The question is at which biaxial strain in the (100) plane the minimum direct gap of Al2GaInN4 (P-42m) equals 2.058 eV, to within 0.020 eV. It is answered by PBEsol calculations carried out in GPAW 26.7.0. The geometries are those obtained from an earlier relaxation with LDA. Runs are available only at the following settings: 0, +1.5, +3 and +4.5 %.

Run 1, at +3 %: 1.765 eV. This is below the target. One run does not show in which direction to move, so a second run is made at +1.5 %. It gives 1.903 eV.

From a linear estimate the target lies at about -0.2 %. At 0 %, the nearest available setting, the value is 2.054 eV. This is within the tolerance, and the search ends.